**On the biaxial strain in the (0001) plane at which Li3In2 (R-3m) attains a set in-plane stress**

Target: an in-plane stress of -0.59 GPa for Li3In2 (R-3m), within 0.10 GPa, reached by adjusting the biaxial strain in the (0001) plane. Each run is a PBEsol calculation in VASP 6.6.1. The available settings are limited to -1, -0.5, +0.5 and +1 %.

A first run at -1 % gives -1.09 GPa. The value so far is too low. Since more stretching needs more tensile stress, +0.5 % was run next. It gave 0.51 GPa. The last two runs, joined by a straight line, point to about -0.53 %. At -0.5 %, the nearest available, -0.53 GPa is obtained. The target of -0.59 GPa is met within the tolerance. The search is complete after three runs.